Sought is the crystal among 9 crystals that contain bromine with a maximum zone-centre phonon frequency without LO shift of 128 cm⁻¹, within 10 cm⁻¹. The maximum zone-centre phonon frequency without LO shift is calculated one candidate at a time with PBE+D3(BJ) in VASP.

Earlier calculations give the following values of volume per atom for the candidates.

| candidate | structure | volume per atom (Å³) |
|---|---|---|
| PtPBr | P3m1 | 21.00 |
| K3BrCl2 | P-3m1 | 28.02 |
| TiPBr | P3m1 | 20.73 |
| Zr2BrN2Cl | R3m | 17.87 |
| Sb2IBrO2 | P4mm | 21.32 |
| MgBr2 | CdI2 type | 26.30 |
| SbBr3 | R-3 | 33.69 |
| CuHgBr2 | P-4m2 | 25.75 |
| MoPBr | P6_3mc | 18.27 |

In choosing among the candidates, use is made of the observation that, for crystals that contain bromine, a larger volume per atom mostly goes with a lower maximum zone-centre phonon frequency without LO shift.

First, MoPBr is calculated. Its maximum zone-centre phonon frequency without LO shift is 406 cm⁻¹.

The result is too high. K3BrCl2, whose volume per atom is larger at 28.02 Å³, follows and gives 130 cm⁻¹.

The crystal sought is thus identified after two runs.